We search for the strain along [001] under uniaxial stress at which the density of ScNiSb (half-Heusler) reaches 6.85 g/cm³ within 0.01 g/cm³, using PBEsol calculations in VASP. The available settings are limited to -2.4, -1.2, 0, +1.2 and +2.4 %.

The search begins at 0 %, which gives 6.81 g/cm³.

So far the result is too low. From physics, stretching a crystal usually lowers its density. This points to -2.4 %, and the run gives 6.90 g/cm³.

The last two runs define a straight line that meets the target at about -1.1 %. We therefore calculate at -1.2 %, the nearest option, which gives 6.85 g/cm³.

This lies within the tolerance of the target, and the search ends here.